**Which biaxial strain in the (10-10) plane gives CdZnS2 (R3m) the volume per atom I want**

I wanted the biaxial strain in the (10-10) plane at which CdZnS2 (R3m) has a volume per atom of 22.716 Å³, to within 0.020 Å³. To find it, I ran PET-OMat-S in UPET. The only settings available for runs are -1.5, -1, -0.5 and 0 %.

I began with 0 % and got 23.093 Å³. The result so far is too high. Since stretching a crystal usually gives it more volume, I moved to −1 %, which gives 22.840 Å³. Drawing a straight line through the last two results puts the target near −1.49 %. So next is −1.5 %, giving 22.717 Å³. This lies within the tolerance, which ends the search after three runs.